We look among 12 crystals of three elements for one with a degree of spin polarisation near the Fermi level of 63 %, within 3 %. Each candidate is calculated separately with r2SCAN in VASP 6.6.1. As a guide we use the mean atomic mass, known for all candidates and listed below.

```
candidate         structure  mean atomic mass (u)
HfCrN2                P-3m1                  64.6
Zn3Cu2O5               Imm2                  40.3
BaCr3O4                Cmmm                  44.7
HfCr3N4               Pm-3m                  48.8
MgCrO3     cubic perovskite                  24.9
TmNiSb         half-Heusler                 116.5
TiAlCo2              P4/mmm                  48.2
CoNi2Si             Heusler                  51.1
MnFe3Co2              P-3m1                  56.7
CeAl2Ni                Cmcm                  63.2
Sr2VO4               I4/mmm                  41.5
HfFeIr6               Fm-3m                 173.5
```

Earlier results for crystals of three elements show that those with a higher mean atomic mass mostly have a lower degree of spin polarisation near the Fermi level. We use this to decide which candidate to try next. For MgCrO3, the first crystal we calculate, the degree of spin polarisation near the Fermi level is 100 %. That is too high, so the next candidate has a higher mean atomic mass: HfCrN2, with 64.6 u. It gives 30 %. A straight line through the last two results puts the target at a mean atomic mass of about 45.9 u. Of the crystals left, BaCr3O4 comes nearest (44.7 u), and it gives 80 %. From the last two results, a linear estimate gives a mean atomic mass of about 51.5 u. Among the crystals not yet calculated, CoNi2Si is closest with 51.1 u. Its result is 65 %. So this is the crystal we were looking for.